Task: find the strain along [0001] under uniaxial stress at which the minimum direct gap of GaCuO2 (R-3m) reaches 1.846 eV, within 0.009 eV. Each run calculates the minimum direct gap with LDA in the unnamed plane-wave code. Runs are possible only at -0.8, 0, +0.8 and +1.6 %.

Starting at +1.6 %, the result is 1.785 eV.

The value from the first run, made at an end of the range, is too low. The settings left all lie on one side. The next run uses +0.8 % and yields 1.850 eV.

That is close enough to 1.846 eV, and no further runs are made.

An exact value of 1.846 eV would lie at about +0.849 %, by interpolation.